We search 9 crystals that contain gallium for a formation energy of -1.20 eV/atom, within 0.04 eV/atom. The calculations use PET-MAD-S 1.6 in UPET. One candidate is done at a time.

The table lists the volume per atom of each candidate. The values come from earlier calculations.

```
candidate     structure  volume per atom (Å³)
Al5GaSb5As         Pmm2                28.259
AlGa3Sb2P2         Amm2                24.407
Sc3Ga2InN6           C2                10.899
ScGaN2             R-3m                10.335
AlGa2As2P          Imm2                21.998
NaMgGa8            C2/m                19.254
Sc2GaN3        P6_3/mmc                12.603
GaIn5Sb3AsP2         Pm                29.576
Ga4Sb2AsP            Pm                24.945
```

Among crystals that contain gallium, earlier results link the two properties. When the volume per atom is larger, the formation energy is mostly higher. The choice follows this. For AlGa3Sb2P2, the first candidate, the calculation gives -0.33 eV/atom. Since the result is too high, the next candidate has a smaller volume per atom. This is Sc3Ga2InN6, with 10.899 Å³. Its result: -1.12 eV/atom. Too high. Next comes a crystal with a smaller volume per atom, ScGaN2 (10.335 Å³). Result: -1.20 eV/atom. This is the crystal that was sought.